Target: a formation energy of -0.105 eV/atom for ZnSiAs2 (I-42d), within 0.010 eV/atom. The setting varied is share of As replaced by Sb, and the formation energy is calculated with PBEsol using the unnamed code. Runs are available only at 0, 25, 50, 75 and 100 %.

At 75 %, the starting point, the result is 0.011 eV/atom. That is too high, and one run does not show which way to go. A second run at 100 % gives 0.054 eV/atom.

The next setting comes from a straight line through the last two runs, which hits the target at roughly 8 %. Nearest available is 0 %, with -0.172 eV/atom. Drawing a straight line through the last two results puts the target near 30 %. At 25 %, the nearest setting available, the result is -0.099 eV/atom. That is within tolerance of the target, so the search stops here.